Among 10 crystals that contain germanium, one with a Young's modulus of 110 GPa, within 5 GPa, was sought. Each candidate was calculated in turn with SevenNet-l3i5 in SevenNet. Earlier calculations had already given the volume per atom of every candidate. These values are listed below.

\begin{tabular}{lr}
\hline
candidate & volume per atom (Å³) \\
\hline
Si7Ge3Sn2 (Cm) & 23.42 \\
SiGeSnN4 (I2\_12\_12\_1) & 12.19 \\
Hf4AlGeC2 (P-6m2) & 16.49 \\
Sc2Ge3Te3Se3 (C2/m) & 25.61 \\
ZrZn2GeO6 (R3) & 11.06 \\
Mg2ZnSi2GeP6 (Cm) & 21.54 \\
HfSi4Ge6Sn (C222) & 23.81 \\
Si4GeSn (Imm2) & 23.20 \\
CoNi3Si3Ge (Pm) & 12.39 \\
Ge2OF5 (C2/m) & 11.97 \\
\hline
\end{tabular}

For crystals that contain germanium, a larger volume per atom had mostly gone with a lower Young's modulus in earlier results, and this was used to decide which candidate to try.

For SiGeSnN4, the first candidate, the Young's modulus came out as 203 GPa. Since the value exceeded the target, Mg2ZnSi2GeP6, with its larger volume per atom of 21.54 Å³, was taken next, giving 49 GPa. By a straight line through the last two points, the target lay at a volume per atom of about 17.84 Å³. Among the remaining candidates Hf4AlGeC2 was nearest (16.49 Å³) and gave 164 GPa. No untried candidate was found with a volume per atom between 16.49 Å³ and 21.54 Å³, the range in which the results and the search rule placed the wanted crystal. The nearest value recorded was 164 GPa, for Hf4AlGeC2. The search was closed at that point.